A target band gap among crystals of space group R3c

The aim is to find, among 15 crystals of space group R3c, one with a band gap of 2.29 eV, within a tolerance of 0.20 eV. The calculations use PBE0@PBE in GPAW 26.7.0 and are done one candidate at a time. All crystal structures were first relaxed with PBE, and the calculations were then done on those structures. Each candidate's mean atomic mass is known in advance and appears in the table below.

| candidate | mean atomic mass (u) |
|---|---|
| AlGaO3 | 28.94 |
| LiTaS3 | 56.81 |
| AlInO3 | 37.96 |
| NaNbO3 | 32.78 |
| LiNbO3 | 29.57 |
| ZnSnS3 | 56.05 |
| ZnSnO3 | 46.42 |
| HfZnO3 | 58.37 |
| LiTaO3 | 47.18 |
| TaAgS3 | 77.00 |
| MgSiO3 | 20.08 |
| GaBiO3 | 65.34 |
| GaInO3 | 46.51 |
| NaTaO3 | 50.39 |
| YGaO3 | 41.33 |

In earlier results for crystals of space group R3c, the band gap was mostly smaller when the mean atomic mass was higher. The next candidate is chosen with this in mind.

For the first candidate, MgSiO3, the band gap comes out as 7.74 eV. Since the result exceeds the target, the next choice is GaBiO3, whose mean atomic mass of 65.34 u is higher. It yields 4.94 eV. The result lies above the target, so the search moves to a higher mean atomic mass. TaAgS3, at 77.00 u, gives 2.30 eV. The search therefore ends with this crystal.